## Dependence of the band gap of NbVO5 (Pnma) on biaxial strain in the (001) plane

A search was made for the biaxial strain in the (001) plane that brought the band gap of NbVO5 (Pnma) to 1.90 eV, within 0.01 eV, using calculations with PBEsol in Quantum ESPRESSO. The calculations were restricted to 0, +1.2, +2.4 and +3.6 %, and no other settings were available.

The search began at 0 %, where the result was 1.93 eV.

Because the opening run sat at an extreme of the range and its result exceeded the target, the search continued from the one side left open. Setting +1.2 % was tried next and yielded 1.90 eV. As this was within the tolerance, the search stopped at that point.